Searching crystals of 5 elements for a given band gap

We want to find, among 10 crystals of 5 elements, one with a band gap of 4.2 eV (within 0.2 eV). Each candidate is calculated in turn using PBEsol in VASP. For the structures themselves, a relaxation with PBE was done first, and these calculations start from it.

The table below lists the mean atomic mass of each candidate, which is known in advance.

| candidate | structure | mean atomic mass (u) |
|---|---|---|
| SrTiNbSnO6 | F-43m | 44.31 |
| HfSiGeSnO8 | P-1 | 43.83 |
| BaSrZrPbO6 | Pmm2 | 61.94 |
| AlInHgSe2S2 | C2 | 80.64 |
| BaSrTiRuO6 | F-43m | 46.99 |
| BaSrCa2Ti4O12 | I4/mmm | 34.43 |
| ZrHfSiGeO8 | Pm | 41.54 |
| LuSc3Al2Ga2O12 | R3 | 34.76 |
| AlPbH2O2F3 | P-1 | 36.13 |
| Zn4SiGe2SnN8 | P1 | 41.60 |

Earlier results for crystals of 5 elements suggest that a higher mean atomic mass usually goes with a smaller band gap, and we use that to guide the choice.

The first candidate is AlInHgSe2S2, with a band gap of 1.2 eV. Too low, so the next choice is BaSrTiRuO6, whose mean atomic mass is lower at 46.99 u. The result is 0.0 eV. BaSrTiRuO6 does not follow the rule of thumb: its result is further from the target. So other factors besides the mean atomic mass play a role. Since the result is too low, I moved to a crystal with a lower mean atomic mass, namely LuSc3Al2Ga2O12 (34.76 u), which gives 4.3 eV. This crystal matches the target within tolerance, which ends the search.